Crystals that contain niobium with a specified longitudinal speed of sound

Among 11 crystals that contain niobium, a crystal is sought whose longitudinal speed of sound is 7.097 km/s ± 0.100 km/s. Candidates are calculated one by one with PBEsol in VASP.

The table lists the mean nearest-neighbour distance of each candidate as obtained in earlier calculations.

| candidate | structure | mean nearest-neighbour distance (Å) |
|---|---|---|
| RbNbO3 | cubic perovskite | 2.18 |
| TaNb3P4 | C2 | 2.51 |
| NbCu3Se4 | I-42m | 2.39 |
| Hf2NbC2N | I4mm | 2.24 |
| SrCaNb2O6 | P4/mmm | 2.16 |
| TaNbN2 | P-3m1 | 2.19 |
| Ta4NbC5 | P-6m2 | 2.26 |
| NbSb2 | C2/m | 2.84 |
| NbN | WC type | 2.22 |
| NbTeF2 | P4/mmm | 2.19 |
| HfTaNbC3 | I4mm | 2.23 |

For crystals that contain niobium, earlier results indicate that the longitudinal speed of sound is mostly lower where the mean nearest-neighbour distance is larger. The search uses this as a guide. SrCaNb2O6 is calculated first. Its longitudinal speed of sound is 7.445 km/s. The result exceeds the target. The next candidate has a larger mean nearest-neighbour distance: NbN (2.22 Å), giving 8.784 km/s. The result for NbN runs counter to the expected trend and moves away from the target, which shows that more than the mean nearest-neighbour distance is involved. Further candidates are calculated. Since the value lies above the target, TaNb3P4 is chosen for its larger mean nearest-neighbour distance of 2.51 Å. It yields 6.873 km/s. The result falls short of the target. The next candidate has a smaller mean nearest-neighbour distance: NbCu3Se4 (2.39 Å), giving 3.956 km/s. Deviation: the result for NbCu3Se4 lies further from the target, although its mean nearest-neighbour distance suggested otherwise. The mean nearest-neighbour distance is not decisive by itself. The search is continued. Since the value lies below the target, HfTaNbC3 is chosen for its smaller mean nearest-neighbour distance of 2.23 Å. It yields 7.070 km/s. This is the crystal sought. The search is complete after five runs.